The aim is to identify, among 13 crystals that contain strontium, one with a density of states near the Fermi level of 0.53 states/eV per atom within 0.01 states/eV per atom. The candidates are calculated one after the other with r2SCAN+SOC in the unnamed code. Prior to these calculations, the structures had been relaxed with r2SCAN. The table below lists the known mean atomic mass of each candidate.

| candidate | mean atomic mass (u) |
|---|---|
| Sr2ZnPt (R3m) | 108.93 |
| SrCu2Sb2 (P4/nmm) | 91.65 |
| Sr2AgPt (R3m) | 119.55 |
| Sr2HgPt (R3m) | 142.73 |
| SrPdP (P6_3/mmc) | 75.00 |
| Sr2N (R-3m) | 63.08 |
| Sr2CuI2Cl4 (I4/mmm) | 70.49 |
| SrZnAu5 (I-4m2) | 162.55 |
| SrCu2O3 (Cmmm) | 43.78 |
| SrAl2GaSi (P-3m1) | 47.88 |
| Sr2CdPt (R3m) | 120.68 |
| SrZn3Ga (I4mm) | 70.70 |
| Sr2LiPt (R3m) | 94.32 |

In earlier results for crystals that contain strontium, the density of states near the Fermi level mostly rises with the mean atomic mass, a higher mean atomic mass going with a higher density of states near the Fermi level. This trend guides the selection.

The search begins with SrCu2Sb2, and its density of states near the Fermi level is found to be 0.31 states/eV per atom.

This result is too low, so a crystal with a higher mean atomic mass is taken next: Sr2HgPt, with a mean atomic mass of 142.73 u. It gives 0.57 states/eV per atom.

A straight line through the last two results places the target at a mean atomic mass of about 134.87 u. Of the candidates left, Sr2CdPt comes nearest, with 120.68 u, and it gives 0.58 states/eV per atom.

The result for Sr2CdPt moved away from the target, contrary to the rule of thumb, so the mean atomic mass evidently does not account for everything. The search is continued. A crystal with a lower mean atomic mass is needed because the last value is too high. The choice falls on Sr2ZnPt (mean atomic mass 108.93 u), which gives 0.54 states/eV per atom.

This crystal is therefore the one that was sought, and the search ends.